The aim was to find which of 12 crystals that contain gallium had a transverse speed of sound of 1.814 km/s, within 0.100 km/s. The transverse speed of sound was calculated with HSE06 in the unnamed code for one candidate at a time. For each candidate, the mean nearest-neighbour distance obtained in earlier calculations is listed in the table that follows.

| candidate | mean nearest-neighbour distance (Å) |
|---|---|
| Al4GaN5 (R-3m) | 2.028 |
| GaPd (CsCl type) | 2.673 |
| GaRh5P (P4/mmm) | 2.452 |
| CaMgGaAgSe4 (I-4) | 2.531 |
| GaNi4Ge3 (Im-3m) | 2.519 |
| Ga2CuAgTeSe3 (P1) | 2.484 |
| Ga2CuAgTe2Se2 (C2) | 2.521 |
| Ga4Cu2P2Se3S (C2) | 2.358 |
| Al4GaCo5 (P4/mmm) | 2.436 |
| AlGaSe5 (I-4) | 2.454 |
| LiGa2AgSe4 (I-4) | 2.468 |
| TaNbGa2O8 (P2) | 1.920 |

The choice of candidates was guided by earlier results for crystals that contain gallium, in which the transverse speed of sound was mostly lower where the mean nearest-neighbour distance was larger.

The search began with Al4GaN5, which gave a transverse speed of sound of 6.708 km/s. To lower the result, a candidate with a larger mean nearest-neighbour distance was selected, namely GaPd (2.673 Å). It gave 1.752 km/s. This result identified the crystal that had been sought, after two runs.